### Search for a target minimum direct gap among crystals that contain gallium

Which of 13 crystals that contain gallium has a minimum direct gap of 1.5 eV, within 0.1 eV? The minimum direct gap is calculated for one candidate at a time with r2SCAN+D3(BJ) in GPAW. Each candidate's mean atomic mass, known in advance, is given below.

| candidate | mean atomic mass (u) |
|---|---|
| Ga4In2Se3S3 (Cm) | 70.1 |
| GaP (wurtzite) | 50.3 |
| Al2GaInN4 (P-42m) | 36.8 |
| Ga3AlN4 (P3m1) | 36.5 |
| GaSb3Te2Se4 (Cm) | 100.6 |
| Ga2HgSe4 (I-4) | 93.7 |
| GaBi5Te5Se4 (P3m1) | 137.9 |
| Ga8Te3Se5 (P3m1) | 83.5 |
| GaN (NiAs type) | 41.9 |
| GaAs (zinc blende) | 72.3 |
| Ga2TeS2 (I4_1md) | 66.2 |
| GaIn3Te4 (Pm) | 115.6 |
| Ga8Te4Se3S (P3m1) | 83.6 |

In earlier results for crystals that contain gallium, those with a higher mean atomic mass mostly showed a smaller minimum direct gap. Candidates are chosen with this in mind.

1. Starting with Ga3AlN4, the result is 2.8 eV.
2. To lower the result, Ga8Te4Se3S, with a higher mean atomic mass of 83.6 u, is calculated next: 0.6 eV.
3. A straight line through the last two results puts the target at a mean atomic mass of about 64.3 u. Of those left, Ga2TeS2 comes nearest (66.2 u) and gives 2.6 eV.
4. From the last two results, a linear estimate gives a mean atomic mass of about 75.8 u. The closest candidate left is GaAs (72.3 u), which gives 1.1 eV.
5. The last two results, joined by a straight line, point to a mean atomic mass near 70.7 u. Among those left, Ga4In2Se3S3 at 70.1 u is closest, and it gives 1.4 eV.

The search ends here, as this crystal fulfils the requirement.